Search for the biaxial strain in the (11-20) plane at which TiAl (WC type) reaches a given density

Goal: a density of 3.59 g/cm³ for TiAl (WC type), within 0.01 g/cm³, by varying the biaxial strain in the (11-20) plane. All runs use EAM in LAMMPS. The available settings are -1.6, -0.8, 0 and +0.8 %. Runs at other settings are not possible.

Run 1 at 0 %: 3.53 g/cm³. The value is too low, and stretching a crystal usually lowers its density. The next setting is therefore -0.8 %, with a result of 3.56 g/cm³. The last two runs give a linear estimate of about -1.60 %, so the next run is at -1.6 %, the nearest available setting. It gives 3.59 g/cm³. This is within the tolerance, so the search ends.